The aim is the strain along [0001] under uniaxial stress that brings the volume per atom of NaLiNb2O6 (R3) to 11.971 Å³ within 0.020 Å³. The calculations use PBE in VASP. Calculations are available only at -3, -1.5, 0, +1.5 and +3 %.

A first run at 0 % returns 11.759 Å³. It is known that stretching a crystal usually gives it more volume. As the result was too low, the search moved to +1.5 % and obtained 11.856 Å³. Drawing a straight line through the last two results gives about +3.3 % for the target. At +3 %, the nearest setting available, the result is 11.961 Å³. With this, the search for 11.971 Å³ is complete after three runs.